This search covers 10 films with (010) faces. It looks for a surface energy of 0.62 J/m², within 0.06 J/m². Each run is an HSE06 calculation in VASP for a single candidate.

The mean nearest-neighbour distance of each candidate is known from earlier calculations. The values are listed below.

```
candidate	crystal structure	film	mean nearest-neighbour distance (Å)
CaAl2O4(010)	P2_1/m	9.4 Å	1.93
ZnInAgTe3(010)	Cm	4.5 Å	2.64
Al4Sb2AsP(010)	Cm	6.2 Å	2.45
Al4GaAsP4(010)	Cm	7.8 Å	2.34
Cu2SiSeS2(010)	Imm2	11.0 Å	2.19
SiGeN2O(010)	Cc	5.6 Å	1.66
Al2BAs3(010)	Imm2	5.7 Å	2.24
InAlN2(010)	Pna2_1	6.6 Å	1.89
KTlO(010)	C2/m	3.6 Å	2.44
NbAlO4(010)	P2_12_12	4.9 Å	1.82
```

For films with (010) faces, earlier results link the mean nearest-neighbour distance to the surface energy. A larger mean nearest-neighbour distance mostly means a lower surface energy. Candidates are chosen accordingly. Run 1: NbAlO4(010). Result: 1.02 J/m². Too high. The next pick is CaAl2O4(010), whose mean nearest-neighbour distance is larger, at 1.93 Å. It gives 0.99 J/m². Since the value is too high, Cu2SiSeS2(010) follows. Its mean nearest-neighbour distance of 2.19 Å is larger. The calculation gives 0.26 J/m². After three runs, the search is closed without a result. By the guiding rule and the values obtained, the wanted crystal should have a mean nearest-neighbour distance between 1.93 Å and 2.19 Å. No remaining candidate has a mean nearest-neighbour distance in that range. The nearest value came from Cu2SiSeS2(010), at 0.26 J/m².